**The biaxial strain in the (001) plane at which Cu3Se2 (P-42_1m) reaches a target volume per atom**

Calculations with PET-MAD-S 1.6 in UPET 0.3.1 were used to find the biaxial strain in the (001) plane at which Cu3Se2 (P-42_1m) has a volume per atom of 17.015 Å³, within 0.020 Å³. Calculations are available only at -3.6, -2.4, -1.2 and 0 %.

At 0 %, the first calculation gave 17.345 Å³.
So far the result is too high. It is known that stretching a crystal usually gives it more volume. The search therefore moves to -1.2 %. There the value is 17.175 Å³.
From the last two runs, a linear estimate puts the target at about -2.3 %. The run at the nearest setting, -2.4 %, yielded 17.016 Å³.
This lies within the tolerance of the target value. No further runs are needed.